Target: band gap = 2.98 eV ± 0.20 eV. Candidates: 12 crystals of two elements. Method: HSE06@PBE in GPAW, one candidate per run. Before the calculations reported here, each structure was relaxed using LDA. Known mean atomic mass of the candidates:

| candidate | structure | mean atomic mass (u) |
|---|---|---|
| In2O3 | R-3c | 55.53 |
| In2Te3 | Cc | 122.49 |
| Si3N4 | P6_3/m | 20.04 |
| AlN | wurtzite | 20.49 |
| BeTe | zinc blende | 68.31 |
| HfO2 | I4_1/amd | 70.16 |
| Na2Te | P6_3/mmc | 57.86 |
| Ge3N4 | Fd-3m | 39.13 |
| K2Se | antifluorite | 52.39 |
| CdS | zinc blende | 72.23 |
| SiO2 | C222_1 | 20.03 |
| CdS | P6_3mc | 72.23 |

In earlier results for crystals of two elements, the band gap mostly falls as the mean atomic mass rises: a higher mean atomic mass goes with a smaller band gap. The candidates are chosen accordingly. The first run, on BeTe, yields 2.52 eV. The result falls short of the target. The next candidate has a lower mean atomic mass: Na2Te (57.86 u), giving 1.92 eV. Deviation: the result for Na2Te lies further from the target, although its mean atomic mass suggested otherwise. The mean atomic mass is not decisive by itself. The search is continued. Since the value lies below the target, Ge3N4 is chosen for its lower mean atomic mass of 39.13 u. It yields 3.42 eV. A linear estimate gives about 44.62 u for the mean atomic mass required. Among the candidates not yet calculated, K2Se is closest at 52.39 u. Its result is 3.20 eV. Since the value lies above the target, In2O3 is chosen for its higher mean atomic mass of 55.53 u. It yields 2.92 eV. With this result the crystal matches the target of 2.98 eV within the tolerance, and the search stops.